Question: which of 13 crystals of space group Cc that contain sulfur has a band gap of 1.65 eV, within 0.09 eV? The band gap is calculated with PBE in GPAW, one candidate at a time. Structures: relaxed first with PBEsol, a separate method.

Known beforehand: the mean atomic mass of every candidate.

```
candidate,mean atomic mass (u)
BaSeS,83
Li2CS2O,18
In2S3,65
ScAgSeS,66
InAuS3,82
AlAgSeS,61
Cd3TeSeS,96
InAgSeS,83
MgSiS3,30
GaAgSeS,72
GaAuS3,73
Al2S3,30
ZnSiS3,38
```

The choice rests on earlier results for crystals of space group Cc that contain sulfur. In these, the band gap mostly falls as the mean atomic mass rises.

First candidate: MgSiS3, giving 2.82 eV.

The result is above the target. So the next pick is In2S3, with a higher mean atomic mass of 65 u. It gives 1.64 eV.

That is close enough to 1.65 eV. This crystal is the answer.